Rb2Sn2I3Cl3 (Pmmm): finding the pressure that gives the wanted lattice parameter a

The lattice parameter a of Rb2Sn2I3Cl3 (Pmmm) should come to 5.43 Å (tolerance 0.01 Å). The pressure is varied, and each setting is calculated with PBEsol in SIESTA. We can set up runs at 0, 0.5, 1 and 2 GPa and at no other setting.

The first setting tried is 2 GPa, which gives 5.30 Å. So far the value is too low. Known from physics: pressure usually shortens the lattice parameters. Next run uses 1 GPa and gives 5.37 Å. The last two runs, joined by a straight line, put the target near 0.14 GPa. Next is 0 GPa, the nearest available, with 5.44 Å. That is within the tolerance of the target, so the search stops here.